For 14 films that contain cadmium, the ionisation energy is calculated with PBE in CP2K, candidate by candidate, until one reaches 6.10 eV within 0.10 eV. A prior relaxation with PBEsol provided the crystal structures for these calculations.

Earlier calculations give the band gap of each candidate, listed below.

```
candidate	crystal structure	film	band gap (eV)
Cd2AsBr(11-20)	P3m1	8.3 Å	0.410
ZnCdAsI(11-20)	R3m	6.6 Å	1.680
CdAs2O6(11-20)	P-31m	7.3 Å	1.551
Cd5Te2SeS2(11-20)	R3m	4.3 Å	2.124
Cd2Hg3Te3Se2(100)	Imm2	4.5 Å	1.606
ZnCdHgS3(11-20)	P3m1	4.0 Å	1.989
Cd2SnO4(010)	Pbam	5.0 Å	0.908
V2CdO6(010)	C2/m	3.5 Å	2.490
K2ZnCdBi2(11-20)	P-6m2	7.2 Å	0.224
CrCdTeS(11-20)	P3m1	7.6 Å	0.245
Zn2CdTe3(100)	I-4m2	11.0 Å	1.551
Cd2TeSe(11-20)	P3m1	8.9 Å	1.636
Cd2PbS3(100)	Imm2	6.3 Å	1.557
Mg3Cd2O5(010)	Immm	8.9 Å	1.636
```

The choice of candidate follows a trend from earlier results for films that contain cadmium: where the band gap is larger, the ionisation energy is mostly higher as well.

First calculated is Zn2CdTe3(100). Its ionisation energy comes out as 5.09 eV.

With the value too low, Cd5Te2SeS2(11-20) follows, with a larger band gap of 2.124 eV. It yields 5.45 eV.

Since the value is below the target, a crystal with a larger band gap is chosen next. This is V2CdO6(010), at 2.490 eV, and it gives 7.63 eV.

Result of the search: no match. Over three runs, the computed values together with the search rule have placed the expected band gap between 2.124 eV and 2.490 eV, and no untried candidate is in that range. The closest value obtained is 5.45 eV for Cd5Te2SeS2(11-20).